This section looks among 11 crystals of space group F-43m that contain oxygen for one whose band gap lies within 0.10 eV of 4.95 eV. Each candidate was calculated in turn with PBEsol+U in Quantum ESPRESSO 7.5. I took the structures from an earlier relaxation with PBEsol. The mean atomic mass of each candidate is already known and is listed below.

```
candidate  mean atomic mass (u)
SiGeO4                       27
BaSrNiWO6                    56
BaSrVGaO6                    44
Mg4SiPbO8                    33
Mg4SiSnO8                    27
Mg4TiSiO8                    22
Mg4SiGeO8                    23
SnSiO4                       35
HfSiO4                       45
TiSiO4                       23
ZnCdRh4O8                    51
```

Earlier results show a tendency among crystals of space group F-43m that contain oxygen: a higher mean atomic mass mostly goes with a smaller band gap. This served as a guide for the choice.

A first calculation for TiSiO4 gave 4.32 eV. This is too low, so I turned to a crystal with a lower mean atomic mass: Mg4TiSiO8, whose mean atomic mass is 22 u. It gave 4.87 eV. With this result inside the tolerance, this crystal is the one sought, found after two runs.